Selecting from crystals with the zinc-blende structure by minimum direct gap

PBE+U calculations in VASP 6.6.1, one candidate at a time, are used to find which of 8 crystals with the zinc-blende structure reaches a minimum direct gap of 2.1 eV within 0.1 eV.

The volume per atom of each candidate is known from earlier calculations, as listed below.

```
candidate  volume per atom (Å³)
CuI                        28.8
CuBr                       23.9
CdSe                       29.8
ZnSe                       23.2
ZnTe                       29.2
CuCl                       20.3
MgSe                       26.9
PbSe                       40.9
```

Among crystals with the zinc-blende structure, a larger volume per atom has mostly gone with a smaller minimum direct gap in earlier results, and this guides the search.

For CuBr, the first candidate, the minimum direct gap is 1.8 eV. The result falls short of the target. Next is CuCl, with a smaller volume per atom of 20.3 Å³, which yields 2.1 eV. With this result, the crystal matching 2.1 eV is found.